Candidates from crystals that contain lithium for a required band gap

Aim: among 9 crystals that contain lithium, find one with a band gap of 4.34 eV (tolerance 0.10 eV). Each candidate is calculated in turn with WC, using GPAW. Geometries: taken from a prior relaxation with r2SCAN. The mean atomic mass of each candidate is already known:

| candidate | mean atomic mass (u) |
|---|---|
| RbLiH2 (P4/mmm) | 24 |
| NaLiSn4Cl10 (I422) | 54 |
| LiBO2 (P2_1/c) | 12 |
| Li2AgBi (F-43m) | 83 |
| BaLiTiNbO6 (F-43m) | 38 |
| LiIO3 (P6_3) | 36 |
| Li2TaNbO6 (C2) | 38 |
| Li5AlO4 (Pmmn) | 13 |
| LiAlSe2 (Pna2_1) | 48 |

Within crystals that contain lithium, earlier results suggest that a higher mean atomic mass mostly means a smaller band gap. Candidates picked with that in mind.

For RbLiH2, taken first, the calculated band gap is 1.76 eV. Since the last result is too low, tried LiBO2 (a lower mean atomic mass, 12 u) and got 5.65 eV. The last two results, joined by a straight line, meet the target at a mean atomic mass of about 16 u. Of the remaining crystals, Li5AlO4 (13 u) is closest. It gives 5.01 eV. Search finished after three runs with no match. On the present results and the search rule, the mean atomic mass wanted lies between 13 u and 24 u. The untried candidates all fall outside that range. Of those calculated, Li5AlO4 came closest, at 5.01 eV.